One at a time, 12 crystals that contain cadmium are examined with r2SCAN in the unnamed plane-wave code to find a crystal whose maximum zone-centre phonon frequency without LO shift comes to 171.30 cm⁻¹, within 20.00 cm⁻¹. The candidates are listed below together with their mean atomic mass, which is known beforehand.

```
candidate,structure,mean atomic mass (u)
ZnCdTe2,P3m1,108.25
CdCu2GeTe4,I-42m,102.82
HgCdTe2,Pmn2_1,142.05
Be4CdSe2S3,R3m,40.26
Cd4HgTe3Se2,R3m,119.10
GaCd2CuS4,I-42m,60.79
Cd5TeSeS3,R3m,86.48
MgCdPb2As4,I-4,106.35
GaCd3C,Pm-3m,83.79
Cd2SeS,I-42d,83.96
Li2CdSiS4,I-4,35.33
CdSeO4,Cmcm,42.56
```

For crystals that contain cadmium, earlier work suggests a general tendency: where the mean atomic mass is higher, the maximum zone-centre phonon frequency without LO shift is mostly lower. The search makes use of this.

The first candidate is Cd5TeSeS3, whose maximum zone-centre phonon frequency without LO shift comes out as 288.01 cm⁻¹.

Since the value is too high, the next candidate should have a higher mean atomic mass. CdCu2GeTe4, with 102.82 u, gives 222.38 cm⁻¹.

Linear estimation gives a mean atomic mass of about 115.54 u for the target. Among the candidates left, Cd4HgTe3Se2 lies nearest at 119.10 u, and its result is 184.12 cm⁻¹.

This is the crystal the search was meant to find, and it took three runs to reach it.